Among 13 crystals that contain lead, we seek one with a longitudinal speed of sound of 2.51 km/s to within 0.10 km/s, calculating the longitudinal speed of sound with MACE-MPA-0 in MACE 0.3.16 for one candidate at a time.

The volume per atom of each candidate, known from earlier calculations, is listed below.

```
candidate           volume per atom (Å³)
Li4MgRh2Pb (R3m)                   16.07
LaIrPb2O6 (R-3)                    15.51
Si5GePb2 (Cm)                      25.28
Sr2HfPbO6 (C2/m)                   14.54
Ba2RuPbO6 (C2/m)                   15.28
Li4CdRh2Pb (R3m)                   16.27
Li4ZrPbO6 (C2)                     10.90
TiPbSO2 (P4/mmm)                   15.65
CaRu2PbO6 (P4/mmm)                 12.53
Li6PbO5 (I4mm)                     10.43
Ge5Sn2Pb3 (I-4m2)                  30.66
CsSnPbBr5 (Fmmm)                   37.49
Ag2PbTe3 (Cc)                      35.27
```

Earlier results for crystals that contain lead indicate that those with a larger volume per atom mostly have a lower longitudinal speed of sound, and this trend guides the choice of candidates.

1. The first candidate, LaIrPb2O6, gives a longitudinal speed of sound of 3.56 km/s.
2. Since the result lies above the target, the next candidate should have a larger volume per atom. The choice is Si5GePb2 (25.28 Å³), giving 3.71 km/s.
3. The calculation for Si5GePb2 runs against the rule of thumb, moving away from the target, so the volume per atom cannot be the only guide. We continue with the remaining candidates. With the value too high, a larger volume per atom is sought, and Ag2PbTe3 (35.27 Å³) is selected. It returns 2.53 km/s.

This crystal therefore meets the criterion of 2.51 km/s, and the search concludes after three runs.